For TiTa (Cmmm), the strain along [100] under uniaxial stress required for a uniaxial stress of -1.58 GPa within 0.20 GPa is located by successive PBE runs in CP2K. Calculations are available only at the following settings: -2.4, -1.2, +1.2 and +2.4 %.

The first setting, -1.2 %, yields -0.81 GPa. The current value is too high. Since more stretching needs more tensile stress, the next run uses -2.4 % and gives -1.57 GPa. This agrees with the target within the tolerance. The search ends after two runs.